### Adjusting the mean nearest-neighbour distance of W (bcc) by share of W replaced by In

The aim is to find the share of W replaced by In at which the mean nearest-neighbour distance of W (bcc) reaches 2.808 Å, within 0.020 Å. This is determined by calculations with r2SCAN in GPAW 26.7.0. The set of admissible settings is restricted to 0, 25, 50, 75 and 100 %.

Starting at 100 %, the value obtained is 3.245 Å. With the first run placed at the limit of the range and its value above the target, the choice of direction is fixed. The workflow proceeds to 50 %, for which the result is 2.850 Å. The direction of the last step was correct, though the target was not yet reached. A run at 25 %, further along, yields 2.799 Å. This is sufficiently close to 2.808 Å, and the search concludes at this point.